Target lattice parameter c within crystals of space group I4_1/a that contain oxygen

Using PBE+U in VASP 6.6.1, candidates from 9 crystals of space group I4_1/a that contain oxygen are calculated one after another until one has a lattice parameter c of 10.07 Å, within 0.06 Å. Already available for all candidates is the mean atomic mass:

```json
[
  {"candidate": "V2HgO4", "mean atomic mass (u)": 52.4},
  {"candidate": "Ho2Cr2O7", "mean atomic mass (u)": 49.6},
  {"candidate": "LuMn2O4", "mean atomic mass (u)": 49.8},
  {"candidate": "MgV2O4", "mean atomic mass (u)": 27.2},
  {"candidate": "BiVO4", "mean atomic mass (u)": 54.0},
  {"candidate": "Dy2Cr2O7", "mean atomic mass (u)": 49.2},
  {"candidate": "ScFe2O4", "mean atomic mass (u)": 31.5},
  {"candidate": "ZnNi2O4", "mean atomic mass (u)": 35.3},
  {"candidate": "V2ZnO4", "mean atomic mass (u)": 33.0}
]
```

The choice is guided by earlier results for crystals of space group I4_1/a that contain oxygen: where the mean atomic mass is higher, the lattice parameter c is mostly larger as well.

The first candidate is V2ZnO4. Its lattice parameter c comes out at 8.48 Å.

Below the target. A higher mean atomic mass is tried with Dy2Cr2O7 (49.2 u), which gives 10.04 Å.

With this result the search is complete: this crystal meets 10.07 Å.